**Candidate crystals of three elements for a prescribed volume per atom**

The search covers 12 crystals of three elements. The target is a volume per atom of 26.12 Å³ with a tolerance of 0.40 Å³, and each candidate is calculated singly with PBE+D3(BJ) in GPAW.

The following table gives the known mean atomic mass of each candidate.

| candidate | structure | mean atomic mass (u) |
|---|---|---|
| LiAlCl4 | P-4m2 | 29.3 |
| In3AsP2 | I-4m2 | 80.2 |
| LiSbS2 | P4/mmm | 48.2 |
| TaNb3Te8 | P2/m | 123.4 |
| AlAuCl4 | C2/m | 61.0 |
| PtMoS4 | P-3m1 | 69.9 |
| AlGaO3 | R-3 | 28.9 |
| GaIn3Se4 | P3m1 | 91.3 |
| WMoS4 | Pmn2_1 | 68.0 |
| Bi3SbTe6 | Cm | 151.4 |
| GaInS2 | R3m | 62.2 |
| Fe4Te3S | I4mm | 79.8 |

For crystals of three elements, those with a higher mean atomic mass have mostly shown a larger volume per atom in earlier results. The choice of the next candidate follows this pattern.

For the first candidate, Fe4Te3S, the volume per atom is 19.33 Å³. The result is below the target. Moving to a higher mean atomic mass leads to GaIn3Se4, whose mean atomic mass is 91.3 u. The calculation gives 28.02 Å³. A linear estimate from the last two results places the target near a mean atomic mass of 88.8 u. The closest remaining candidate is In3AsP2, at 80.2 u. Its result is 26.37 Å³. This is the crystal that was looked for. No further candidate needs to be examined.